**Screening crystals of space group Cm that contain sulfur for a target formation energy**

We search 13 crystals of space group Cm that contain sulfur for one with a formation energy of -0.3999 eV/atom, give or take 0.0300 eV/atom, running PET-MAD-S 1.6+D3(BJ) in UPET for one candidate at a time. Each candidate comes with a known mean atomic mass, as follows:

| candidate | mean atomic mass (u) |
|---|---|
| BiSb3Te3S3 | 105 |
| CaCu2SiSeS3 | 46 |
| Bi3SbTe3Se2S | 132 |
| Cd5PbSe3S3 | 92 |
| TiMo3Se2S6 | 57 |
| In6Te2SeS3 | 93 |
| Hg5PbSe3S3 | 129 |
| BiSbS3 | 85 |
| W2MoSeS5 | 78 |
| TiSn3Se2S6 | 63 |
| W3TeS5 | 93 |
| Sb4TeSe3S2 | 92 |
| Zn5PbSe3S3 | 72 |

Within crystals of space group Cm that contain sulfur, earlier results show that a higher mean atomic mass mostly means a higher formation energy. The search relies on this rule for these crystals only.

We start with W2MoSeS5 and get -0.9736 eV/atom.

We need a higher value and turn to Hg5PbSe3S3, with a higher mean atomic mass of 129 u. It returns -0.2849 eV/atom.

We need a lower value and turn to BiSb3Te3S3, with a lower mean atomic mass of 105 u. It returns -0.2155 eV/atom.

This does not fit the rule of thumb: BiSb3Te3S3 lands further from the target. Other things besides the mean atomic mass matter, so we keep searching. Since the value is too high, we try Sb4TeSe3S2, which has a lower mean atomic mass (92 u). Result: -0.2725 eV/atom.

Above target, so a lower mean atomic mass is next: BiSbS3 (85 u) gives -0.4148 eV/atom.

That matches -0.3999 eV/atom, and the search ends with this crystal after five runs.